Looking for the biaxial strain in the (001) plane that gives MnIn2O4 (spinel) an in-plane stress of -2.3 GPa (within 0.2 GPa). Using PET-OMat-S in UPET 0.3.1. Settings are limited to -1.5, -0.75, +0.75 and +1.5 %. Other values cannot be run.

At -0.75 % the value is -1.0 GPa.

-1.5 % is next, because more stretching needs more tensile stress and the value so far is too high. It gives -2.3 GPa. Close enough to -2.3 GPa. Search done after two runs.